The task is to find the biaxial strain in the (001) plane at which Ta3NbO10 (Pm) has a mean nearest-neighbour distance of 1.9118 Å, within 0.0010 Å. The runs use PBEsol in Quantum ESPRESSO. Runs can be made only at -1, 0, +1 and +2 %. Settings in between cannot be run.

The search begins at +1 %, with a result of 1.8965 Å. Too low. A single run cannot tell which way to go. The next run is at 0 %: 1.9062 Å.

Draw a straight line through the last two results. It meets the target at roughly -0.6 %. Next run: -1 %, giving 1.9117 Å. That meets the tolerance, and the search stops after three runs.